We seek, among 10 films with (11-20) faces that contain oxygen, a crystal whose electron affinity is 3.3 eV to within 0.1 eV. Each candidate is calculated in turn using PBE+D3 in CP2K. Structural relaxation was carried out separately, with PBEsol, prior to these calculations.

For each candidate, the band gap from earlier calculations is:

```
candidate,crystal structure,film,band gap (eV)
CdO(11-20),wurtzite,3.6 Å,1.32
MgZn3O4(11-20),P3m1,8.1 Å,1.67
MgZnO2(11-20),P3m1,8.2 Å,2.18
AlInO3(11-20),R3c,5.2 Å,1.67
Mg2Zn2Se3O(11-20),–,"8 Å, O at the surface",1.67
AlInCdO4(11-20),R3m,5.0 Å,1.01
AlInCu2O4(11-20),P-3m1,7.7 Å,0.22
LaAgO2(11-20),R-3m,7.6 Å,2.50
Mg2ZnO3(11-20),P-3m1,9.0 Å,1.35
LaAlO3(11-20),R-3c,5.4 Å,3.78
```

In earlier results for films with (11-20) faces that contain oxygen, crystals with a larger band gap mostly have a smaller electron affinity. This rule, which applies to films with (11-20) faces that contain oxygen, directs the search.

We begin with AlInCu2O4(11-20) and obtain 4.2 eV. The value exceeds the target, so the choice moves to a larger band gap. CdO(11-20) (1.32 eV) gives 4.7 eV. The rule of thumb fails for CdO(11-20): its result is further from the target. The band gap does not account for everything, so the search goes on. Since the value is too high, a larger band gap is needed. LaAgO2(11-20), with 2.50 eV, gives 1.7 eV. The result is below target, so a smaller band gap is called for. Mg2ZnO3(11-20) has 1.35 eV and comes out at 3.3 eV. The result meets the target of 3.3 eV, so this is the crystal that was looked for.